**The strain normal to the plane of ZrTa7C8 (I4/mmm) as a function of biaxial strain in the (001) plane: work so far**

We want to find the biaxial strain in the (001) plane at which the strain normal to the plane of ZrTa7C8 (I4/mmm) comes to −1.167 %, to within 0.100 %, using MACE-MPA-0 calculations in MACE 0.3.16. The setup allows runs at -2.4, -1.2, +1.2 and +2.4 % only, and nothing in between.

At −1.2 %, the starting point, the result is 0.648 %.

Our current value was too high. Physics helps here: a crystal that is stretched in a plane usually gets thinner across it. That fixes the side of the next setting, +2.4 %, and the run there gave −1.168 %. This lies close enough to the target value of −1.167 %, so no further runs are needed.